**Share of C replaced by Si required for a given lattice parameter a of C (diamond)**

The aim is to find the share of C replaced by Si at which C (diamond) has a lattice parameter a of 5.463 Å, within 0.090 Å. The lattice parameter a is calculated with PBEsol in ABINIT. The settings at which a run can be performed are 0, 50, 87.5 and 100 %, and no intermediate values are available.

The search starts at 87.5 %, which gives 5.159 Å. This is below the target. One run does not show which direction raises the value, so a second run is made at 0 %. It gives 3.553 Å. Wrong direction. The next setting, 100 %, lies on the opposite side and yields 5.433 Å. The result matches 5.463 Å within the tolerance. The search ends here.

The table that follows summarizes every run, in the order in which it was made.

| share replaced (%) | a (Å) |
|---|---|
| 87.5 | 5.159 |
| 0 | 3.553 |
| 100 | 5.433 |